Finding a crystal with a given electronic permittivity among crystals that contain zirconium

The question was which of 14 crystals that contain zirconium had an electronic permittivity of 7.149, within 0.200. We calculated the electronic permittivity one candidate at a time, with PBE in Quantum ESPRESSO. The table below gave the minimum direct gap for every candidate, taken from earlier calculations.

```
candidate              minimum direct gap (eV)
CsRbZrCl6 (F-43m)                          3.7
ZrSiO4 (I4_1/amd)                          4.8
ZrPtSn (half-Heusler)                      1.6
ZrO2 (P4_2/mnm)                            3.6
ZrO2 (Pca2_1)                              4.0
ZrSnO4 (I4_1/amd)                          2.6
MgZrF6 (Fm-3m)                             6.8
Zr3N4 (I-43d)                              1.7
ZrTiO4 (P-42_1m)                           2.4
Ba3ZrSn2O9 (P4/mmm)                        1.5
ZrHfO4 (P-4m2)                             4.4
Cs2ZrCl6 (Fm-3m)                           3.7
ZrTi3O8 (P-4m2)                            2.2
Zr2HfTiO8 (Cmmm)                           2.5
```

Earlier results for crystals that contain zirconium showed that those with a larger minimum direct gap mostly had a lower electronic permittivity. We used that to guide the choice.

We picked ZrHfO4 to start with, and it came out at 5.203. Since the result was below the target, we moved to a smaller minimum direct gap and took ZrO2 (P4_2/mnm) (3.6 eV), which gave 5.067. For ZrO2 (P4_2/mnm) the value went the wrong way, which showed that minimum direct gap did not tell the whole story. The search continued. With the result below the target, we chose ZrSnO4, which had a smaller minimum direct gap at 2.6 eV, and got 5.066. ZrSnO4 broke the rule of thumb and moved away from the target, so more than minimum direct gap was at play. The search went on. To bring the value up, the next pick had a smaller minimum direct gap. It was Zr3N4, whose minimum direct gap was 1.7 eV, and the result was 7.221. That result met the target, and we were done after four runs.